Among 8 sheets that contain tungsten, we searched for one with an effective hole mass of 0.475 mₑ to within 0.010 mₑ. Each candidate was calculated in turn with PBEsol as implemented in VASP 6.6.1. The table below lists the minimum direct gap of each candidate, taken from earlier calculations.

| candidate | minimum direct gap (eV) |
|---|---|
| WMoO4 | 1.777 |
| W3MoTe2Se6 | 1.398 |
| W3MoS8 | 1.853 |
| W3MoTe8 | 1.187 |
| W2MoTe6 | 1.182 |
| WO2 | 1.941 |
| W2TeS3 | 1.640 |
| W3MoO8 | 1.859 |

Among sheets that contain tungsten, a larger minimum direct gap mostly goes with a larger effective hole mass, according to earlier results. We use this to guide the search.

1. WO2 was calculated first and gave an effective hole mass of 0.766 mₑ.
2. Since the value was above the target, we chose a crystal with a smaller minimum direct gap. The choice was W3MoTe2Se6, at 1.398 eV, which gave 0.519 mₑ.
3. To lower the result, the next candidate needed a smaller minimum direct gap. W3MoTe8, with 1.187 eV, gave 0.475 mₑ.

The target was reached with W3MoTe8, at 0.475 mₑ.